## Picking one crystal from films that contain magnesium by its surface energy

The question is which of 12 films that contain magnesium reaches a surface energy of 0.35 J/m², within 0.06 J/m². Candidates are calculated one after another using PBEsol in the unnamed code. The candidates, with mean nearest-neighbour distance as known from earlier calculations:

```
candidate,crystal structure,film,mean nearest-neighbour distance (Å)
MgCdS2(11-20),P3m1,10.2 Å,2.4288
MgSe(110),rock salt,9.7 Å,2.6375
MgZn4S5(100),Imm2,5.7 Å,2.2803
Mg2Zn2CdTe5(010),Imm2,8.9 Å,2.6714
Mg2Zn3TeSe4(11-20),R3m,6.2 Å,2.4605
Mg4ZnO5(100),C2/m,4.3 Å,1.8550
Mg2C(111),antifluorite,15.7 Å,2.3471
MgCo2(10-10),P6_3/mmc,8.2 Å,2.4337
MgCdO2(10-10),R-3m,4.5 Å,2.0017
Mg2Zn3CdO6(10-10),P31m,14.9 Å,1.9557
MgSiN2(11-20),P3m1,10.8 Å,1.7698
MgZn4O5(100),I-4,14.4 Å,1.9382
```

The choice follows earlier results for films that contain magnesium: those with a larger mean nearest-neighbour distance mostly have a lower surface energy. A first calculation for Mg2C(111) gives 0.96 J/m². The value lies above the target. A larger mean nearest-neighbour distance is called for, and MgSe(110), at 2.6375 Å, gives 0.85 J/m². Since the value is too high, Mg2Zn2CdTe5(010) is tried next for its larger mean nearest-neighbour distance of 2.6714 Å. It gives 0.32 J/m². That matches the target of 0.35 J/m² within the tolerance. Search done after three runs.